Target: density of 5.593 g/cm³ for Ba2SrTi3O9 (Cmmm), within 0.007 g/cm³. Setting to vary: strain along [100] under uniaxial stress. Calculations with PBE in Quantum ESPRESSO 7.5. Settings are limited to -2.4, -1.2, 0, +1.2 and +2.4 %. Other values cannot be run.

First run at 0 %: 5.668 g/cm³.

The result is too high. From physics, stretching a crystal usually lowers its density. So the search goes to +2.4 %. It gives 5.592 g/cm³. Close enough to 5.593 g/cm³. Search done after two runs.